# Matching a set effective hole mass within crystals that contain silver

We look among 12 crystals that contain silver for one whose effective hole mass is 1.89 mₑ, to within 0.06 mₑ. Each candidate is calculated separately with PBEsol in VASP. Earlier calculations give the band gap for each candidate, as follows.

\begin{tabular}{lr}
\hline
candidate & band gap (eV) \\
\hline
Zn4AlGaAg2Se8 (Amm2) & 0.839 \\
TaAgN2 (R-3m) & 0.952 \\
AgP2 (P2\_1/c) & 0.570 \\
NaAl2Ag3B2S8 (C2) & 2.118 \\
CsKAgBiI4Br2 (I-4m2) & 0.733 \\
NaAg7O4 (R-3m) & 0.694 \\
Al3InAg4Se8 (C2) & 0.708 \\
LiAgCl2 (R3m) & 2.222 \\
Cs2AgBiI5Br (I4mm) & 0.679 \\
Zn2AlAgS4 (I-42m) & 1.825 \\
LiTa2AgO6 (R32) & 1.907 \\
LiAg3C2O6 (P1) & 0.907 \\
\hline
\end{tabular}

Among crystals that contain silver, a larger band gap has mostly gone with a larger effective hole mass in earlier results, so the search uses that.

We start with NaAg7O4, which gives 0.54 mₑ. Since that is too low, we pick a crystal with a larger band gap, namely NaAl2Ag3B2S8 at 2.118 eV. It gives 1.19 mₑ. Too low, so we go to a larger band gap: LiAgCl2 (2.222 eV), which gives 1.91 mₑ. That matches the target of 1.89 mₑ, so this crystal is the one, found after three runs.